The pressure at which the change in volume per atom of Al3NiPt (P3m1) reaches −5.1 %, within 0.3 %, is determined from CHGNet 0.3.0 calculations performed with the chgnet package. Only the settings 4, 8, 12 and 16 GPa were accessible to the calculations.

A value of −7.2 % results from the initial calculation at 12 GPa.
A value below the target is obtained, so a second point is required to establish the trend. At 8 GPa, −5.2 % results.
The tolerance is therefore satisfied, and the search was completed after two runs.